**Search over biaxial strain in the (0001) plane for a target band gap of WMoTe3S (P3m1)**

Runs with PBE in CP2K 2026.2 were carried out on WMoTe3S (P3m1) to find the biaxial strain in the (0001) plane that gives a band gap of 0.39 eV, within 0.02 eV. The structures used here had been relaxed beforehand with rev-vdW-DF2. Only the settings -2, -1, 0 and +2 % are available for the runs.

A first run was made at +2 %, giving 0.00 eV.
The first run used an extreme setting and gave too low a value. The search can therefore proceed in one direction only, and -1 % is selected next. The result is 0.39 eV.
The result lies within the tolerance of the target, and no further runs are made. In total, two runs were required.